**Target mean nearest-neighbour distance of GeSnN2 (R-3m): search over pressure**

Sought: the pressure that gives GeSnN2 (R-3m) a mean nearest-neighbour distance of 2.2586 Å, within 0.0010 Å. All runs were made with LDA in the unnamed code. No settings other than 0, 2.5, 5 and 7.5 GPa were considered in the calculations.

First, a run at 7.5 GPa is performed, giving 2.2508 Å.

The next run used 2.5 GPa, which gave 2.2680 Å. This setting was chosen on the side indicated by physics, since pressure usually brings the atoms closer together and the preceding value was too low.

A linear estimate through the last two results gives about 5.2 GPa. The closest available setting, 5 GPa, is used next and yields 2.2589 Å.

This value lies within the tolerance, so the search was concluded after three runs.

For reference, all runs are collected below in the order in which they were performed.

| pressure (GPa) | mean nearest-neighbour distance (Å) |
|---|---|
| 7.5 | 2.2508 |
| 2.5 | 2.2680 |
| 5 | 2.2589 |